The aim is to find, among 12 crystals of space group Pm-3m that contain oxygen, one with a lattice parameter a of 4.7971 Å (tolerance 0.0400 Å). Each candidate is calculated in turn with SCAN in VASP. Each candidate with its known mean atomic mass:

```
candidate  mean atomic mass (u)
Sr3PbO4                   66.76
Mg3SiO                    23.40
Cr3GaO                    48.34
Mg3ZnO4                   25.29
TaO                       98.47
Ba3ZnO                    98.67
SrPb3O4                   96.65
NbO                       54.45
Ca3SnO                    50.99
Sr3ZnO                    68.85
Ca3ZnO                    40.32
Ca3SiO                    32.86
```

For crystals of space group Pm-3m that contain oxygen, earlier results mostly pair a higher mean atomic mass with a larger lattice parameter a, and this guides the search.

Starting with Ca3SiO, the lattice parameter a comes out as 4.6950 Å. Since the value is too low, we pick Ca3ZnO with its higher mean atomic mass (40.32 u) and obtain 4.8020 Å. The target, 4.7971 Å, is met within tolerance, so the search ends with this crystal after two runs.